Search over biaxial strain in the (100) plane for a chosen mean nearest-neighbour distance in TbGa5Co (P4/mmm)

This section records a search for the biaxial strain in the (100) plane that brings the mean nearest-neighbour distance of TbGa5Co (P4/mmm) to 2.6497 Å, with a tolerance of 0.0020 Å. All runs use PBE in VASP 6.6.1. Calculations are available only at the following settings: 0, +1.2, +2.4 and +3.6 %.

The first run, at +3.6 %, gives 2.6534 Å. Because stretching a crystal usually moves its atoms apart, a value that is too high points the search towards +1.2 %, where the result is 2.6357 Å. The results at +1.2 % and +3.6 % lie on either side of the target. A run at +2.4 %, between them, gives 2.6444 Å. Neither +2.4 % nor +3.6 %, which are neighbouring settings, gives a result within the tolerance, although the target of 2.6497 Å lies between their values. The better of the pair is +3.6 %, giving 2.6534 Å. Interpolating linearly, the target would be met at about +3.1 %.